Using GFN1-xTB in tblite, we look for the biaxial strain in the (001) plane that gives GaB5P6 (Cm) a density of 3.103 g/cm³, within 0.006 g/cm³. Only a discrete set of settings can be examined here, namely -0.75, 0, +0.75 and +1.5 %.

The search starts at +1.5 %, where the calculation gives 3.064 g/cm³.

It helps here to recall that stretching a crystal usually lowers its density. The value obtained so far is too low, so the next run uses +0.75 %, on the side this indicates, and yields 3.103 g/cm³.

That is within the tolerance, and the search stops here.